For Hg (P6/mmm), we are looking for the biaxial strain in the (11-20) plane that gives a density of 13.86 g/cm³ within 0.01 g/cm³. Each run is a PBEsol calculation in VASP 6.6.1. We can carry out the calculations at -1.5, -1, -0.5 and 0 %, and at no other settings.

We started at 0 % and got 13.66 g/cm³. Our current value is too low, and stretching a crystal usually lowers its density. That tells us which side to search, so the next setting was -0.5 %, giving 13.73 g/cm³. A linear estimate from the last two runs points to about -1.43 %. The nearest available setting is -1.5 %, and it gives 13.86 g/cm³. That result falls inside the tolerance, which completes the search.